The question addressed here is which of 11 crystals that contain magnesium reaches a density of 5.3 g/cm³, with a tolerance of 0.1 g/cm³. It is answered by calculating the density with PBEsol in VASP, candidate by candidate. The values of the mean atomic mass, known beforehand for all candidates, are given in the table below.

```
candidate       structure  mean atomic mass (u)
MgZn3O4              Imm2                  35.6
MgZnSe2            P4/mmm                  61.9
Mg3Pb5O8             Imm2                  77.3
Mg4OF6           P4_2/nmc                  20.7
MgCd               P4/mmm                  68.4
SrMg2            P6_3/mmc                  45.4
MgSnO3               Cmcm                  38.2
Mg2Cu2SnSb         Pmn2_1                  69.4
MgZnO2                R3m                  30.4
Mg2Zn3CdTe2Se4         Cm                  77.4
MgZnAu6            P4/mmm                 158.9
```

In earlier results for crystals that contain magnesium, those with a higher mean atomic mass have, for the most part, a higher density. The selection of candidates takes this into account. The initial calculation, for MgSnO3, returns 5.8 g/cm³. Too high, so MgZnO2 is tried next, with a lower mean atomic mass of 30.4 u. Its result is 4.3 g/cm³. This lies below the target. With its higher mean atomic mass of 35.6 u, MgZn3O4 is calculated next and gives 5.2 g/cm³. This crystal therefore meets the target of 5.3 g/cm³ within the tolerance and is the one sought.